The aim is a crystal with a density of 4.4 g/cm³, within 0.4 g/cm³, chosen from 11 crystals of space group P6_3/mmc that contain hydrogen. Candidates are calculated one by one with PBE in VASP.

What I have to start with is the mean atomic mass of each candidate, listed below.

```
candidate  mean atomic mass (u)
Ge2H                         49
TlH                         103
Mo3H                         72
BeH                           5
CsH                          67
AsH3                         19
ScGeH                        40
HfBiH2                       97
RbMgH2                       28
TmOsH                       120
Ti2H                         32
```

Earlier results tell me that, for crystals of space group P6_3/mmc that contain hydrogen, the density mostly follows the mean atomic mass. This guides which candidate I try next.

My first choice is BeH, with a result of 1.4 g/cm³. The value falls short, so I look for a higher mean atomic mass and pick Ti2H, at 32 u. Its result is 4.5 g/cm³. That meets the target 4.4 g/cm³ within the tolerance, so the search ends with this crystal.